Here the goal is a density of 9.863 g/cm³ for MnFeNi3Pd3 (Pmmm), to within 0.020 g/cm³, by adjusting the pressure. I did the calculations with CHGNet 0.3.0 in the chgnet package. Keep in mind that I can only compute at 0, 1.5, 3 and 4.5 GPa.

I started at 0 GPa and got 9.634 g/cm³. At this point the value is too low. Since pressure raises the density, I moved to 1.5 GPa, which gave 9.732 g/cm³. A linear estimate from the last two runs gives roughly 3.5 GPa, so the next run was at 3 GPa, the closest I can do, with 9.852 g/cm³. So 3 GPa does it, with 9.852 g/cm³, close enough to 9.863 g/cm³. It took three runs.

To sum up, here is each run in the sequence I carried them out:

| pressure (GPa) | density (g/cm³) |
|---|---|
| 0 | 9.634 |
| 1.5 | 9.732 |
| 3 | 9.852 |